Which of 9 crystals of space group Pm-3 that contain platinum has an elastic constant C11 of 307.5 GPa, within 7.0 GPa? The elastic constant C11 is calculated with MACE-MPA-0 in MACE, one candidate at a time.

Known formation energies of the candidates, from earlier calculations:

```
candidate	formation energy (eV/atom)
MgPt6PbO8	-0.84
BaMgPt6O8	-1.06
Ta6AlPt	-0.30
SrMgPt6O8	-1.08
CoPtMo6	-0.02
PtIrMo6	-0.12
CaMgPt6O8	-1.08
AlPtMo6	-0.16
Nb6AlPt	-0.33
```

Guide: for crystals of space group Pm-3 that contain platinum, earlier results show a higher elastic constant C11 mostly where the formation energy is higher.

BaMgPt6O8 comes first and yields 263.6 GPa.

Below the target, so a higher formation energy is needed: MgPt6PbO8, at -0.84 eV/atom, gives 268.1 GPa.

Too low, hence Nb6AlPt, with formation energy -0.33 eV/atom, which is higher. It gives 307.1 GPa.

The result meets 307.5 GPa within the tolerance, and this crystal is the one looked for.